## Finding a crystal with a chosen band gap among crystals of three elements

This section searches 11 crystals of three elements for one with a band gap of 2.5 eV. A deviation of 0.2 eV is allowed. Each candidate is calculated separately with AM05 in ABINIT. A relaxation with PBEsol was done first. The calculations here use the resulting structures. The table below shows the known mean atomic mass of each candidate.

```
candidate  structure  mean atomic mass (u)
NaInO         P4/mmm                 51.27
Li2PdSb        F-43m                 60.52
TiSiO4         F-43m                 23.32
AlIn3N4         P3m1                 53.43
Ga3AlN4        P-43m                 36.52
Si2SnO6           C2                 30.10
B4AsP3         I-42m                 26.39
LuPO4       I4_1/amd                 44.99
YAlO3           R-3c                 32.78
TiNbN2        P4/mmm                 42.20
Na2BrF          R-3m                 36.22
```

We use a trend to guide the search. For crystals of three elements, earlier results link a higher mean atomic mass to a smaller band gap in most cases.

1. The first crystal to be calculated is YAlO3. It gives 5.1 eV.
2. This is too high. The next choice is TiNbN2, which has a higher mean atomic mass of 42.20 u. Its result is 0.0 eV.
3. The last two results define a straight line. On this line, the target lies at a mean atomic mass of about 37.58 u. The next candidate is Ga3AlN4, with 36.52 u. It gives 2.4 eV.

The target of 2.5 eV is met within the tolerance. The search over crystals took three runs.